Which of 12 crystals of two elements has a Young's modulus of 46.04 GPa, within 10.00 GPa? We answer this by calculating candidates one by one with PBEsol in Quantum ESPRESSO. We begin from the mean nearest-neighbour distance of each candidate, known from earlier calculations and shown in the table below.

```
candidate	structure	mean nearest-neighbour distance (Å)
Li3Sb	Fm-3m	2.8076
Zn3Au	Cu3Au type	2.7373
SrTl	CsCl type	3.4763
MgHg	CsCl type	2.9762
ZnTe	zinc blende	2.6260
AlPd	P2_13	2.5478
HfSe	WC type	2.6931
AgBr	zinc blende	2.6592
WP	WC type	2.4462
InP	rock salt	2.7307
RbBr	CsCl type	3.5126
CoSi	C2/m	2.3033
```

For crystals of two elements, a larger mean nearest-neighbour distance mostly goes with a lower Young's modulus, as earlier results show. We use this to choose among the candidates.

For RbBr, the first candidate, the result is 24.78 GPa. The result is too low. Following the rule of thumb, we pick SrTl, which has a smaller mean nearest-neighbour distance of 3.4763 Å, and obtain 44.76 GPa. That settles the search: this crystal is the one that was looked for.